A search among crystals of space group I4/mmm for a given band gap

To identify which of 9 crystals of space group I4/mmm has a band gap of 3.4 eV, within 0.1 eV, candidates are calculated singly with LDA in GPAW 26.7.0. Previously calculated values of mean nearest-neighbour distance are as follows.

| candidate | mean nearest-neighbour distance (Å) |
|---|---|
| Ba2GeO4 | 2.1384 |
| Ba2PbO4 | 2.2449 |
| Ba2CaZr4PbO12 | 2.2128 |
| Ba2SnO4 | 2.2055 |
| YAu2 | 2.9487 |
| ScCo2Si2 | 2.3353 |
| VGe2 | 2.6103 |
| SnF4 | 1.9289 |
| LuRu2Si2 | 2.4879 |

The choice of candidates follows a trend seen in earlier results for crystals of space group I4/mmm, where a larger mean nearest-neighbour distance mostly goes with a smaller band gap. First, VGe2 is calculated. Its band gap is 0.0 eV. The value lies below the target, so SnF4, whose mean nearest-neighbour distance is smaller at 1.9289 Å, is calculated next. It gives 3.5 eV. This crystal therefore meets the criterion, and the search stops after two runs.